# Screening of crystals that contain tin for a chosen bulk modulus

Target: a bulk modulus of 67.7 GPa, within 0.7 GPa. Candidates: 9 crystals that contain tin. Each is calculated in turn with GFN1-xTB in tblite.

Known values of the volume per atom from earlier calculations are listed for all candidates.

| candidate | volume per atom (Å³) |
|---|---|
| Si4Ge6SnPb (C222) | 25.149 |
| Si6GeSn5 (P3m1) | 26.490 |
| Si3GeSnC3 (Pmm2) | 13.759 |
| Si7Ge2Sn7 (P3m1) | 26.880 |
| Si3Ge5Sn2 (Imm2) | 24.845 |
| SiGe4Sn (P3m1) | 25.117 |
| SiGe4Sn5 (R3m) | 28.457 |
| SiGe2Sn3 (P3m1) | 28.017 |
| Ge5Sn7 (P3m1) | 29.632 |

The choice of candidates relies on earlier results for crystals that contain tin. There, the bulk modulus mostly falls as the volume per atom rises. Those with a larger volume per atom mostly have a lower bulk modulus.

First, Si3GeSnC3 is tried. Its bulk modulus is 157.9 GPa. The last result is too high. A crystal with a larger volume per atom is next. This is Si7Ge2Sn7, with a volume per atom of 26.880 Å³. It gives 53.7 GPa. A linear estimate from the last two results gives a volume per atom of about 25.117 Å³. The closest remaining candidate is SiGe4Sn, with 25.117 Å³. Its result is 67.3 GPa. SiGe4Sn gives 67.3 GPa. This is close enough to 67.7 GPa. In total, three runs were made.